Calculations with PBE, performed in the unnamed plane-wave code, are used to determine the share of Mg replaced by Zn at which the density of MgO (rock salt) equals 3.4 g/cm³ to within 0.2 g/cm³. Within this study, a crystal can be evaluated at 0, 25, 50, 75 and 100 % only.

Starting at 50 %, one obtains 5.1 g/cm³.

The value is too high. Since one run alone does not indicate the direction, a further calculation is performed at 0 %. It yields 3.5 g/cm³.

The result lies within the tolerance, so the search is concluded.